### Finding a crystal with a given ionisation energy among films with (11-20) faces

The question is which of 13 films with (11-20) faces has an ionisation energy of 3.88 eV, within 0.05 eV. It is answered by calculating the ionisation energy of the candidates one by one, with LDA in CP2K. A different method, PBEsol, had been used to relax the crystal structures before these calculations were made. For each candidate, the band gap has been calculated before. The values are as follows.

| candidate | crystal structure | film | band gap (eV) |
|---|---|---|---|
| Si2GeSn(11-20) | P3m1 | 6.1 Å, H-capped | 1.837 |
| InAlSb2(11-20) | P3m1 | 8.9 Å | 0.998 |
| MgCdSeS(11-20) | R3m | 6.2 Å | 2.056 |
| AlGa2N3(11-20) | P3m1 | 4.7 Å | 1.316 |
| ScAlN2(11-20) | R-3m | 4.5 Å | 0.000 |
| GaInN2(11-20) | P3m1 | 5.0 Å | 0.576 |
| YAlO3(11-20) | R-3c | 10.5 Å | 4.036 |
| Al2Ga2InAs5(11-20) | R3m | 8.1 Å | 1.022 |
| GeSn2Te2Se(11-20) | P3m1 | 8.5 Å | 0.585 |
| Al2PN(11-20) | P3m1 | 5.2 Å | 1.326 |
| ScZnInO4(11-20) | R3m | 8.5 Å | 1.825 |
| Zn3Cd2SeS4(11-20) | R3m | 4.0 Å | 2.311 |
| B2PN(11-20) | P3m1 | 5.8 Å | 0.802 |

For films with (11-20) faces, the band gap and the ionisation energy have mostly risen together in earlier results: a larger band gap went with a higher ionisation energy. The next candidate is chosen on this basis.

The calculation is first made for YAlO3(11-20), giving 6.91 eV. The value is too high. The next candidate is therefore ScAlN2(11-20), whose band gap of 0.000 eV is smaller, and 3.88 eV is found for it. With this crystal the target is reached, so no further candidates need to be calculated.